## Finding a crystal with the required band gap among crystals that contain tellurium

Task: among 15 crystals that contain tellurium, identify one whose band gap is 0.52 eV to within 0.08 eV. The band gap is obtained with optB88-vdW calculations in SIESTA, one crystal at a time. Structural relaxation had been carried out beforehand with PBE.

The table gives the known mean atomic mass of each candidate.

| candidate | structure | mean atomic mass (u) |
|---|---|---|
| NiPtTe2 | P-3m1 | 127.24 |
| MgCdTe2 | P3m1 | 97.98 |
| Mg6Te5Se | P3m1 | 71.90 |
| ZrTe | Pnma | 109.41 |
| Ge2TeS3 | C2 | 61.51 |
| GeSn4Te4S | R3m | 108.99 |
| Nb4AlTe8 | F-43m | 109.19 |
| Si2TeS3 | C2 | 46.66 |
| Zn2Cd2Te3Se | R3m | 102.17 |
| Ta4AlTe8 | F-43m | 136.28 |
| Mn3CrTe4 | C2/m | 90.90 |
| ReTe2 | Pa-3 | 147.14 |
| La2MoSbTe2 | P-4m2 | 125.12 |
| SiGeTeS3 | P2 | 54.08 |
| ZnCd4Te5 | Imm2 | 115.30 |

For crystals that contain tellurium, earlier results show the band gap is mostly smaller where the mean atomic mass is higher. That points the way.

The calculation for Ta4AlTe8, taken first, gives 0.00 eV.

The value is too low. Moving to a lower mean atomic mass, ZnCd4Te5 (115.30 u) gives 0.57 eV.

That is close enough to the target, so this crystal is the answer.